Among 11 crystals that contain tellurium, a crystal with a band gap of 1.601 eV, within 0.100 eV, is sought. Candidates are calculated one after another with GLLB-SC, using GPAW 26.7.0. All calculations used structures that had previously been relaxed with r2SCAN. The table below gives the known mean atomic mass of every candidate.

```
candidate    structure  mean atomic mass (u)
Zn4TeSeS2           Pm                    67
Cs2TeCl6         Fm-3m                    67
Rb2TeI6          Fm-3m                   118
Pb6Te3Se2S          Cm                   151
Cd6Te4SeS           P3                   108
SnTe          P6_3/mmc                   123
Ca2TeSe            R3m                    72
MoTeO6          P4/mbm                    40
Mg3Cd3Te5Se       P3m1                    94
Cd6Te3Se2S        P3m1                   104
Zn2CdHgTe4          Cm                   119
```

For crystals that contain tellurium, the band gap is mostly smaller where the mean atomic mass is higher, according to earlier results. This relation informs the selection. The first candidate is Zn2CdHgTe4, with a calculated band gap of 0.832 eV. As the value is too low, a candidate with a lower mean atomic mass is selected, namely Cd6Te3Se2S, with 104 u. Its result is 0.670 eV. The result for Cd6Te3Se2S departs from the expected trend and lies further from the target. This indicates that the mean atomic mass alone does not govern the outcome. The search proceeds nonetheless. Because the result lies below the target, the choice falls on a crystal with a lower mean atomic mass, namely Ca2TeSe (72 u). The calculated value is 4.953 eV. Joining the last two results by a straight line places the target near a mean atomic mass of 97 u. Among the candidates left, Mg3Cd3Te5Se (94 u) is the closest, and its calculation yields 1.509 eV. This lies within the tolerance, and the crystal is accordingly the one being looked for.